# AlGaO3 (R-3): finding the biaxial strain in the (0001) plane that gives a chosen minimum direct gap

Goal: find the biaxial strain in the (0001) plane at which AlGaO3 (R-3) has a minimum direct gap of 4.405 eV (±0.040 eV). All runs used PBEsol+D3 in SIESTA. Runs are only available at -1.6, -0.8, 0, +0.8 and +1.6 %.

First run at +1.6 %, result 3.678 eV. Since the starting run used an extreme setting and fell short, everything left lies on one side of it. 0 % is next and gives 4.090 eV. Correct direction, too small a step. Next run at -0.8 %: 4.287 eV. Drawing a straight line through the last two results gives about -1.28 %. At -1.6 %, the closest setting, the result is 4.379 eV. That is close enough, so the search stops after four runs.

All runs, in the order they were made:

```
strain (%)  minimum direct gap (eV)
1.6                           3.678
0                             4.090
-0.8                          4.287
-1.6                          4.379
```